**Targeting a prescribed lattice parameter c of TaNb4CN4 (Amm2) via the pressure**

Calculations with rev-vdW-DF2 (CP2K) are used to find the pressure that brings the lattice parameter c of TaNb4CN4 (Amm2) to 25.4527 Å, within 0.0200 Å. Calculations are available only at the following settings: 0, 4, 8 and 12 GPa.

An initial run at 0 GPa gives 25.7771 Å.

The current value is too high. Since pressure usually shortens the lattice parameters, the next run uses 8 GPa and gives 25.5508 Å.

A straight line through the last two runs reaches the target at about 11.5 GPa. The nearest available setting, 12 GPa, gives 25.4460 Å.

This meets the target of 25.4527 Å within tolerance, and the search stops.

The table below lists every run in the sequence in which it was carried out.

\begin{tabular}{lr}
\hline
pressure (GPa) & c (Å) \\
\hline
0 & 25.7771 \\
8 & 25.5508 \\
12 & 25.4460 \\
\hline
\end{tabular}